A wanted band gap among crystals of space group Cm

We calculate the band gap of 12 crystals of space group Cm one after another, with AM05 in SIESTA, until one lands within 0.05 eV of 1.28 eV. The geometries are those relaxed beforehand with r2SCAN.

The mean atomic mass of each candidate, known beforehand, appears below.

| candidate | mean atomic mass (u) |
|---|---|
| HfSnSe4 | 102 |
| ZnCd2Hg3Te3Se3 | 126 |
| Nb2AsP | 73 |
| Zr2Sn2SeS7 | 60 |
| Ge2Sb2Te5 | 114 |
| B6AsN5 | 17 |
| AlGa2Sb3 | 89 |
| Sr2Mg3CdBi2Sb2 | 102 |
| B6PN5 | 14 |
| Nb2V2N5 | 40 |
| Zn3Al2SnO8 | 35 |
| ZnCd5Te3Se3 | 104 |

Earlier results on crystals of space group Cm guide the selection. Where the mean atomic mass is higher, the band gap is mostly smaller. The first calculation treats HfSnSe4 and yields 0.00 eV. Since the value is too low, we choose B6AsN5, whose mean atomic mass is lower at 17 u. Its result is 0.53 eV. The value is too low. Next comes B6PN5, with a lower mean atomic mass of 14 u, and it gives 1.27 eV. That is within the tolerance, so this crystal is the one sought. The search stops here.